At which thickness of a film with (111) faces does the surface energy of Ir (fcc) reach 2.025 J/m², within 0.004 J/m²? SevenNet-0 calculations in SevenNet answer this. The available settings are 6.6, 11.1, 15.5 and 19.9 Å, and no others.

The first run, at 15.5 Å, gives 2.036 J/m². The result is above the target, and the direction to move is not yet known. A run at 11.1 Å gives 2.072 J/m². Since the step went the wrong way, 19.9 Å on the other side is next. It gives 2.027 J/m². That meets the target 2.025 J/m² within the tolerance. Search complete after three runs.